# Finding a crystal with the wanted effective electron mass among crystals of space group Pc that contain selenium

Which of 8 crystals of space group Pc that contain selenium has an effective electron mass of 0.283 mₑ, within 0.010 mₑ? We calculate the effective electron mass one candidate at a time with r2SCAN in VASP. For each candidate, the band gap from earlier calculations is as follows.

```
candidate,band gap (eV)
Li2MgSnSe3S,2.51
Li2AlGaSe4,2.98
NaIn2AgSe4,0.91
Ga4SnSe7,2.06
Li2MgSnSe4,2.38
Cd2Pb2TeSe2S,0.79
ZnCd3Se4,1.18
Li2MgSnSe2S2,2.66
```

Past results for crystals of space group Pc that contain selenium point the way: a larger band gap has mostly come with a larger effective electron mass, and the choice follows from that.

The first candidate is Li2MgSnSe4, and its effective electron mass comes out as 0.377 mₑ.

The value lies above the target, and Ga4SnSe7, whose band gap of 2.06 eV is smaller, is tried next. The result is 0.282 mₑ.

This crystal meets the requirement, which finishes the search after two runs.